We look among 10 crystals of space group P4/mmm for one with a shear modulus of 87.0 GPa, within 3.0 GPa. The shear modulus is calculated for one candidate at a time, with MACE-MPA-0 in MACE 0.3.16.

Earlier calculations provide the following values of mean nearest-neighbour distance.

| candidate | mean nearest-neighbour distance (Å) |
|---|---|
| K6BiAs | 3.613 |
| NaYBiI | 3.168 |
| Al2Pd9Ge | 2.765 |
| Sr2ScTaO6 | 2.153 |
| Co5Si3Ge2 | 2.397 |
| NbWSiC | 2.375 |
| La2AlFeO6 | 2.075 |
| Ti5Ni3 | 2.616 |
| TaIr2Mo | 2.762 |
| SrNbSeO2 | 2.340 |

For crystals of space group P4/mmm, mean nearest-neighbour distance and shear modulus mostly move in opposite directions in earlier results. A larger mean nearest-neighbour distance therefore suggests a lower shear modulus.

First, La2AlFeO6: the shear modulus is 103.1 GPa. Too high, so a crystal with a larger mean nearest-neighbour distance is tried: SrNbSeO2, at 2.340 Å, which gives 41.3 GPa. A straight line through the last two results puts the target at a mean nearest-neighbour distance of about 2.144 Å. Of the remaining candidates, Sr2ScTaO6 comes nearest, at 2.153 Å. It gives 88.3 GPa. It meets the target within the tolerance. The search ends after three runs.